**Which of the molybdenum-doped crystals that contain carbon has the wanted substitution energy**

There are 12 molybdenum-doped crystals that contain carbon to choose from. The aim is a substitution energy of 2.54 eV, within 0.07 eV. Candidates are calculated one after the other with r2SCAN in VASP. Earlier calculations give the change in volume per atom of each candidate. The table lists them.

```
candidate,crystal structure,defect,change in volume (%)
TiC,rock salt,"Mo-doped, cell of 32 atoms",-0.09
HfTi3C2N2,P4/mmm,"Mo-doped, cell of 32 atoms",0.04
HfTi2CN2,P-3m1,"Mo-doped, cell of 24 atoms",0.28
TaC,NiAs type,"Mo-doped, cell of 36 atoms",-0.54
ZrHfCN,P3m1,"Mo-doped, cell of 36 atoms",-0.99
ZrTa4C5,R-3m,"Mo-doped, cell of 40 atoms",-1.05
TaVC,P-3m1,"Mo-doped, cell of 24 atoms",0.79
TiNbC2,R-3m,"Mo-doped, cell of 28 atoms",0.01
Cr23C6,Fm-3m,"Mo-doped, cell of 29 atoms",1.82
Nb2VCN2,P-6m2,"Mo-doped, cell of 24 atoms",1.04
Nb2PC,P6_3/mmc,"Mo-doped, cell of 32 atoms",-0.47
HfTaNbC3,I4mm,"Mo-doped, cell of 30 atoms",-0.40
```

Among molybdenum-doped crystals that contain carbon, a larger change in volume per atom mostly goes with a lower substitution energy. Earlier results show this. We use it to choose the next candidate.

The first candidate is Mo-doped Nb2PC. Its substitution energy comes out at 1.41 eV. The value lies below the target. So the next candidate should have a smaller change in volume per atom. We take Mo-doped ZrTa4C5, whose change in volume per atom is -1.05 %. The result is 2.57 eV. This value is close enough to 2.54 eV. The search is complete after two runs.